# Finding the uniaxial strain along z at which CsPbCl3 (cubic perovskite) reaches a target volume per atom

The task is to find the uniaxial strain along z at which CsPbCl3 (cubic perovskite) has a volume per atom of 35.08 Å³, to within 0.05 Å³. Calculations with PBEsol, performed in the unnamed code, provide the answer. The setup permits calculations at -3, -2.4, -1.8, -1.2, -0.6 and 0 %, and no other values can be chosen.

A first calculation is made at 0 %. The result is 35.48 Å³. Because the current value is too high and stretching a crystal usually gives it more volume, the setting is moved accordingly. The run at -0.6 % gives 35.26 Å³. According to a straight line through the last two points, the target lies at roughly -1.09 %. At -1.2 %, the nearest available setting, the value is 35.05 Å³. Since this is within the tolerance, the search is complete.